**Determination of the biaxial strain in the (001) plane that sets the mean nearest-neighbour distance of Ga3In2As5 (Imm2)**

Target: a mean nearest-neighbour distance of 2.4831 Å for Ga3In2As5 (Imm2), within 0.0010 Å. Parameter: biaxial strain in the (001) plane. Method: PET-OMAD-S in UPET. Only the settings -2.4, -1.6, -0.8 and 0 % can be run.

A first calculation at 0 % yields 2.4899 Å. Given that the present value is too high and that stretching a crystal usually moves its atoms apart, the appropriate next setting is -0.8 %. It gives 2.4834 Å. Result: -0.8 %, with 2.4834 Å. The target of 2.4831 Å is met after two runs.